Among 14 crystals that contain sulfur, which has a Debye temperature of 158 K, within 7 K? We calculate the Debye temperature for one candidate after another with MACE-MPA-0 in MACE. Earlier calculations give the following values of volume per atom for the candidates.

```
candidate	volume per atom (Å³)
ScBS2O (Cc)	15.02
ZrSnS4 (Imma)	24.26
GeS (R3m)	21.01
Mg2InCuS4 (I-42m)	22.56
In2SeS (Pmn2_1)	27.03
ReMoSbS2 (Pm)	18.84
Tl3AsSeS2 (Cm)	30.09
Ge4TeS3 (R3m)	25.47
NaAgGeS3 (P2_1)	24.62
Zn3Be3Te2Se3S (P31m)	21.84
TlAgS (Pnma)	25.74
Si2SnS3O3 (P1)	19.20
Zr5Se3S (Cm)	21.95
PdPt3S4 (Fmmm)	19.16
```

The choice is guided by a trend seen in earlier results for crystals that contain sulfur: a larger volume per atom mostly comes with a lower Debye temperature.

A first calculation, for ReMoSbS2, yields a Debye temperature of 303 K. The value exceeds the target, so the choice moves to a larger volume per atom. ZrSnS4 (24.26 Å³) gives 278 K. The result exceeds the target. We therefore choose Tl3AsSeS2, whose volume per atom is larger (30.09 Å³), and obtain 83 K. A straight line through the last two results puts the target at a volume per atom of about 27.85 Å³. Of the remaining candidates, In2SeS comes nearest (27.03 Å³). It gives 162 K. This crystal is the one sought, and the search ends.